Finding the thickness of a film with (11-20) faces that gives BN (wurtzite) the wanted minimum direct gap

The question here is at which thickness of a film with (11-20) faces the minimum direct gap of BN (wurtzite) reaches 4.027 eV, within 0.080 eV. I answer it with calculations using PBE in VASP. Runs are possible only at the following settings: 3.8, 6.4, 8.9 and 11.5 Å.

At 3.8 Å the result is 2.712 eV. Only one direction is open now. The first run used the setting at the edge of the range and fell short, so the next run uses 8.9 Å. Its result is 4.250 eV. Between 3.8 Å and 8.9 Å the value passes the target, so 6.4 Å is next. It gives 4.004 eV. This lies within the tolerance of the target, so the search ends here.